# Searching among crystals that contain chromium for a chosen volume per atom

Among 12 crystals that contain chromium, a crystal with a volume per atom of 12.62 Å³ is sought, with a tolerance of 0.50 Å³. Each candidate is calculated in turn, using PET-OMat-S in UPET 0.3.1. Each candidate's mean atomic mass is already available. The values are given below.

| candidate | mean atomic mass (u) |
|---|---|
| Cr3Mo3Pb2 (R32) | 107.28 |
| TiCrS4 (Cmmm) | 38.02 |
| CrCuTe2 (P-3m1) | 92.69 |
| Ta3CrMo2N6 (P3m1) | 72.57 |
| Ti2NbVCr2N6 (P-3m1) | 35.63 |
| Cr2InBiO6 (R3) | 52.38 |
| MnCrCoRh (P4/nmm) | 67.19 |
| CrAgTe2 (P-3m1) | 103.77 |
| Cr2Cu2C (P4/mmm) | 48.62 |
| ZrTi2CrN4 (P2/m) | 36.87 |
| MnCrB8 (P2/m) | 19.34 |
| MnCr2Fe (P4/mmm) | 53.69 |

Among crystals that contain chromium, a higher mean atomic mass mostly goes with a larger volume per atom, as earlier results show. The search uses this to choose the next candidate. The first calculation is for MnCr2Fe. It yields a volume per atom of 11.28 Å³. Since the result is too low, MnCrCoRh is chosen next for its higher mean atomic mass of 67.19 u. It yields 12.87 Å³. This crystal is therefore the one that was sought.